### On the choice of strain along [0001] under uniaxial stress that gives GaCuO2 (P6_3/mmc) a desired band gap

Calculations with mBJ in VASP 6.6.1 are used to determine the strain along [0001] under uniaxial stress at which GaCuO2 (P6_3/mmc) attains a band gap of 1.246 eV, to within 0.008 eV. It should be said that the structures were not relaxed in these calculations but had been relaxed beforehand with PBEsol. The search is confined to the settings -1, 0, +1 and +2 %, since these are the only ones at which a run can be made.

The first run, at 0 %, gives 1.354 eV. The result exceeds the target. With only one run it is not yet known which way the setting should change, so a second run follows at -1 %, and it yields 1.407 eV. The last two runs, joined by a straight line, suggest that the target is reached at about +2.0 %. We therefore take +2 %, the nearest setting, and obtain 1.251 eV. This meets the target 1.246 eV within the tolerance, which concludes the search after three runs.